Locating a chosen maximum atomic spin moment within crystals that contain iron

This section describes how I searched 15 crystals that contain iron for a maximum atomic spin moment of 2.90 μB (within 0.01 μB), computing the maximum atomic spin moment for each candidate in turn with r2SCAN+rVV10 in the unnamed code. The structures used here are those obtained from an earlier relaxation with PBE.

For reference, the candidates and their density of states near the Fermi level, known from earlier calculations, are:

```
candidate	DOS within 0.2 eV of the Fermi level (states/eV per atom)
SrFe2SnO6 (P4/mmm)	0.27
FeCoNi (P3m1)	0.95
Fe3Co2Ni (P-3m1)	1.12
Fe3RuN (C2)	0.72
MnFeNi (I4mm)	0.56
FeNi3 (Pmmn)	0.70
Fe4Co3Pt (P4/mmm)	0.69
Fe3CoNiPd (Amm2)	0.86
Fe4Ni (I4/m)	0.62
SrZrFe2O6 (P4/mmm)	0.46
FeSnBi2O6 (Cm)	0.12
Fe4Co3Ni (P4/mmm)	0.72
Sr2HfFeO6 (Fm-3m)	0.15
LaYFe2O6 (P4/mmm)	0.30
SrHfFe2O6 (P4/mmm)	0.46
```

Among crystals that contain iron, a higher density of states near the Fermi level has mostly gone with a smaller maximum atomic spin moment in earlier results, and I chose candidates accordingly. The maximum atomic spin moment of FeSnBi2O6, the first candidate, is 3.38 μB. To bring the result down, I turned to FeCoNi, which has a higher density of states near the Fermi level of 0.95 states/eV per atom. Its result is 2.89 μB. With this result, the crystal meets the target value 2.90 μB, and no further candidates were needed.